Calculations with PBEsol in the unnamed plane-wave code are used to establish the strain along [001] under uniaxial stress that gives Nb2O5 (Pmmn) a density of 4.599 g/cm³, to within 0.006 g/cm³. Runs are limited to the following settings: -2, -1, 0, +1 and +2 %.

At 0 %, a value of 4.536 g/cm³ is obtained. The current value being too low, the next setting is taken on the side indicated by the fact that stretching a crystal usually lowers its density. At -2 %, 4.597 g/cm³ is found. The tolerance is met, and no further runs are needed. In all, two runs were made.